Crystals of three elements screened for a target density

Which of 14 crystals of three elements has a density of 9.46 g/cm³, within 0.40 g/cm³? The density is calculated with PBEsol in VASP 6.6.1, one candidate at a time. The mean atomic mass, already known, is listed for each candidate:

```
candidate  structure  mean atomic mass (u)
Co3Ni3Pt2       P4mm                 92.88
ScIn3N4        Pm-3m                 55.68
BaZrPb6       P4/mmm                183.97
VMo2N3           P-6                 47.48
TaNi6W         P-6m2                 89.62
WGe2O5          C2/m                 51.14
AlCoAg           R3m                 64.59
PdIrSi         P-62m                108.91
Fe3Ni8Au        Pmmm                 69.50
Al3SbAs2        Cmcm                 58.76
InCN2       P6_3/mmc                 38.71
KMgSb         P4/nmm                 61.72
NbGaF8          Cmmm                 31.46
HfTaIr6        Fm-3m                189.09
```

Earlier results for crystals of three elements show that those with a higher mean atomic mass mostly have a higher density. This trend, which holds for crystals of three elements, was used to guide the choice. The first candidate is ScIn3N4. Its density comes out as 7.53 g/cm³. The value falls short of the target. A higher mean atomic mass is chosen, that of AlCoAg (64.59 u), giving 7.77 g/cm³. This is too low, so a crystal with a higher mean atomic mass is taken next: TaNi6W, with 89.62 u. It gives 12.72 g/cm³. From a straight line through the latest two points, a mean atomic mass of about 73.14 u is expected. Fe3Ni8Au (69.50 u) is calculated next: 10.30 g/cm³. No untried candidate lies between 64.59 u and 69.50 u in mean atomic mass, which is the range indicated for the wanted crystal by the results and the search rule. The search was therefore stopped after four runs. Closest value recorded: 10.30 g/cm³, for Fe3Ni8Au.